### Selecting one of the crystals that contain carbon by its mean nearest-neighbour distance

Among 9 crystals that contain carbon, one was sought whose mean nearest-neighbour distance came to 1.6262 Å, to within 0.0300 Å. The candidates were calculated one by one with PBEsol, using the unnamed code. The table below lists the mean atomic mass of the candidates, which was known before the search began.

<table>
<tr><th>candidate</th><th>mean atomic mass (u)</th></tr>
<tr><td>YC6 (P6_3/mmc)</td><td>23</td></tr>
<tr><td>MgZnC2N4 (P2/m)</td><td>21</td></tr>
<tr><td>NbMoCN (P3m1)</td><td>54</td></tr>
<tr><td>TaNb4CN4 (P3m1)</td><td>62</td></tr>
<tr><td>Ti2RuC (P6_3/mmc)</td><td>52</td></tr>
<tr><td>Nb2C (CdI2 type)</td><td>66</td></tr>
<tr><td>Ti4C3O (R-3m)</td><td>30</td></tr>
<tr><td>V6Ge7Pb2C (P3m1)</td><td>78</td></tr>
<tr><td>LaNi2B2C (I4/mmm)</td><td>48</td></tr>
</table>

In choosing among the candidates, use was made of earlier results for crystals that contain carbon: those with a higher mean atomic mass had mostly shown a larger mean nearest-neighbour distance.

Starting with LaNi2B2C, the calculation gave 1.8858 Å. As the value was above the target, Ti4C3O was calculated next, having a lower mean atomic mass, 30 u. It gave 2.1026 Å. Against expectation, the result for Ti4C3O lay further from the target, showing that the mean atomic mass was not all that counted. Further candidates followed. Since the result was too high, the search moved to MgZnC2N4, a crystal with a lower mean atomic mass of 21 u. Its value was 1.4670 Å. A straight line through the last two results put the target at a mean atomic mass of about 23 u. Of the candidates left, YC6 came nearest, at 23 u, and it gave 1.6090 Å. The crystal examined last was accordingly the one being looked for.